Searching among crystals that contain arsenic for a target Young's modulus

Using SevenNet-0 in SevenNet 0.13.0, we calculate the Young's modulus of 13 crystals that contain arsenic one at a time until one comes to 76.29 GPa, within 2.00 GPa. For reference, the table below lists the formation energy of every candidate, taken from earlier calculations.

```
candidate              formation energy (eV/atom)
Zn2SnPbAs4 (Ama2)                         -0.1032
Al3BSb2As2 (Pmm2)                         -0.0850
AlGa4SbAs4 (R3m)                          -0.3236
MnNiAs (half-Heusler)                     -0.2194
Al3In3Sb2As3P (P31m)                      -0.2827
KMg4AsO3 (P-6m2)                          -1.6879
TaNbAsP (Imm2)                            -0.7436
Al2Ga3Sb4As (Imm2)                        -0.2041
Al2In3AsP4 (Cm)                           -0.3662
Mg2SiSnAs4 (I-4)                          -0.3167
Al3In3SbAs4P (Cm)                         -0.3321
In5Sb2As3 (Imm2)                          -0.1764
Al5As4P (I-4)                             -0.5264
```

Earlier results for crystals that contain arsenic show that those with a higher formation energy mostly have a lower Young's modulus. This guides the choice of the next candidate.

The search begins with Mg2SiSnAs4, which gives 39.87 GPa. To bring the value up, we pick TaNbAsP, whose formation energy of -0.7436 eV/atom is lower. This yields 162.11 GPa. A linear estimate based on the last two results suggests a formation energy of about -0.4439 eV/atom. We therefore calculate Al2In3AsP4, whose formation energy of -0.3662 eV/atom is the nearest remaining, and find 75.91 GPa. That matches 76.29 GPa within the tolerance, so this crystal is the one sought, found after three runs.